# Selecting from films with (110) faces a crystal with a chosen ionisation energy

Calculations with PBE+D3(BJ) in CP2K are used to find which of 11 films with (110) faces has an ionisation energy of 5.5 eV, within 0.1 eV. They are made for one candidate at a time. The structures used here are not relaxed with the present method but had been relaxed earlier with PBE. We begin from the band gap of the candidates, available from earlier calculations and listed below.

| candidate | crystal structure | film | band gap (eV) |
|---|---|---|---|
| AgGaS2(110) | I-42d | 8.2 Å | 1.61 |
| GaAs(110) | zinc blende | 16.3 Å | 0.69 |
| CsKSnCl6(110) | F-43m | 11.1 Å | 2.57 |
| Li5Zn7In2P7(110) | – | 14 Å, In at the surface | 0.85 |
| Cs2PbCl6(110) | Fm-3m | 7.7 Å | 1.75 |
| Na6HgPb2O6(110) | – | 7 Å, Pb at the surface | 1.40 |
| BAs(110) | zinc blende | 10.2 Å | 0.51 |
| Tl2AsP(110) | – | 9 Å, P at the surface | 0.35 |
| GaN(110) | zinc blende | 8.0 Å | 1.38 |
| Al3PN2(110) | Cmc2_1 | 15.1 Å | 2.37 |
| Na6Ca2HgO6(110) | – | 7 Å, Ca at the surface | 0.70 |

Earlier results for films with (110) faces show that those with a larger band gap mostly have a higher ionisation energy. This guides the choice of the next candidate. We begin with Na6HgPb2O6(110) and obtain 4.3 eV. The value falls short, so we pick Cs2PbCl6(110), whose band gap is larger at 1.75 eV. It yields 7.3 eV. The two latest results, taken on a straight line, point to a band gap of roughly 1.54 eV. We choose AgGaS2(110), whose band gap of 1.61 eV is the nearest remaining, and obtain 6.0 eV. The search therefore finishes without finding the crystal it was meant to find. From the values obtained and the rule behind the choice of candidates, one expects that crystal to have a band gap in the range from 1.40 eV to 1.61 eV. The candidates still untried all lie outside this range. The closest value seen so far is 6.0 eV, obtained for AgGaS2(110).